Screening crystals of space group Pm by Young's modulus

To find which of 9 crystals of space group Pm has a Young's modulus of 12.32 GPa, within 3.00 GPa, we run PET-MAD-S 1.6 calculations in UPET on one candidate at a time. The table below lists the mean nearest-neighbour distance of every candidate, taken from earlier calculations.

```
candidate	mean nearest-neighbour distance (Å)
GaAuAsP	2.38
Si5Ge6Sn	2.41
Al2In2BiAs3	2.54
AlGa7SbAs5P2	2.43
In3Tl5C6	2.28
Cs4Hg2Te3S	3.02
AlIn2As2P	2.50
ZnHg3Te2Se2	2.64
Al2Ga2SbAsP2	2.42
```

We can use a trend from earlier results: in crystals of space group Pm, a larger mean nearest-neighbour distance usually comes with a lower Young's modulus.

Candidate one is AlIn2As2P, and its Young's modulus is 79.79 GPa.

The result is above the target, so we move to a larger mean nearest-neighbour distance. The crystal Cs4Hg2Te3S, at 3.02 Å, gives 11.17 GPa.

This is the crystal we were looking for.